### Search over pressure for a target minimum direct gap in Sr2ZrTiO6 (P4/mmm)

The pressure is sought at which Sr2ZrTiO6 (P4/mmm) has a minimum direct gap of 2.339 eV (tolerance 0.004 eV). Runs are done with WC in SIESTA. The crystal structures were relaxed with PBE beforehand. The search is confined to 0, 1.5, 3 and 6 GPa, since runs are possible at these settings only.

The initial calculation is made at 6 GPa and returns 2.420 eV. Setting 1.5 GPa was chosen next. The first run, at the end of the available range, had given a value above the target, which leaves only settings on one side. The run with 1.5 GPa gives 2.360 eV.

A straight line through the last two runs reaches the target at about -0.1 GPa. The nearest available setting, 0 GPa, gives 2.338 eV. The search ends at 0 GPa, where the value is 2.338 eV. Three runs were needed.